Calculations with MACE-MPA-0 in MACE 0.3.16, performed for one candidate at a time, were used to find which of 10 crystals that contain aluminium has a Debye temperature of 417.08 K, within 10.00 K. As a starting point, the following table gives the mean nearest-neighbour distance of each candidate from earlier calculations.

| candidate | mean nearest-neighbour distance (Å) |
|---|---|
| Al3P2N (C222) | 2.1014 |
| Al2Ga4As5P (P1) | 2.4423 |
| AlCuAg2 (P4/mmm) | 2.7912 |
| LuYAl2O6 (Imm2) | 1.9642 |
| AlCu2Au (Pmmm) | 2.5968 |
| TiAl8CoNi4 (P2/m) | 2.4501 |
| Al2PCl (Pmn2_1) | 2.2510 |
| AlCuO2 (P3m1) | 1.8310 |
| Al3Ga4InO12 (P-3m1) | 1.9651 |
| Ta2NbAlCo8 (C2/m) | 2.4803 |

The choice of the next candidate was based on earlier results for crystals that contain aluminium, in which a larger mean nearest-neighbour distance mostly accompanies a lower Debye temperature.

1. The first candidate, AlCu2Au, gives a Debye temperature of 248.57 K.
2. Next, Al2PCl was chosen for its smaller mean nearest-neighbour distance of 2.2510 Å, since the previous value was too low. It yields 208.05 K.
3. Contrary to expectation, Al2PCl brought the result further away. Other factors besides the mean nearest-neighbour distance play a role, and the search goes on. Being too low, the value calls for a smaller mean nearest-neighbour distance. For AlCuO2, with 1.8310 Å, the result is 420.29 K.

With this result within the tolerance, the crystal meets the target of 417.08 K, and no further candidates were examined.